Finding the right biaxial strain in the (0001) plane for a target density in Si7C (R3)

For Si7C (R3), I searched for the biaxial strain in the (0001) plane that sets its density to 2.61 g/cm³, within 0.01 g/cm³, using PBE in SIESTA. The settings available to me were limited to -0.8, 0, +0.8 and +1.6 %.

At 0 %, the result is 2.68 g/cm³. So far the value was too high. It is well established that stretching a crystal usually lowers its density, so the next setting to try was +1.6 %, and it gave 2.61 g/cm³. This falls within the tolerance, and I stopped there.